Rigid-ion Morse calculations in LAMMPS 22 Jul 2025 locate the biaxial strain in the (001) plane that gives ZrGe3O8 (C222) a density of 5.326 g/cm³, within 0.004 g/cm³. The available runs cover -0.5, 0, +0.5 and +1 % and no settings in between.

A first calculation at 0 % returns 5.382 g/cm³.

The current result is too high, and stretching a crystal usually lowers its density. The search therefore tries +0.5 % next and obtains 5.353 g/cm³.

A straight line through the last two runs reaches the target at about +0.97 %. The nearest available setting is +1 %, which gives 5.324 g/cm³.

The result lies within the tolerance, which ends the search after three runs.